# Searching over the strain along [010] under uniaxial stress for a wanted uniaxial stress of AuPdSn8 (C222)

At which strain along [010] under uniaxial stress does the uniaxial stress of AuPdSn8 (C222) reach −1.002 GPa? We allow a tolerance of 0.200 GPa and find the answer with LDA calculations in VASP. To answer this, we work with a short list of settings: -3, -1.5, +1.5 and +3 %. No other settings can be used for the runs.

We begin at −3 %. This first run gives −2.310 GPa. Let us use what we know from physics. The current value is too low, and more stretching needs more tensile stress. That points us toward −1.5 %, and the calculation gives −1.071 GPa. This is within the tolerance, so we stop. In total the search needed two runs.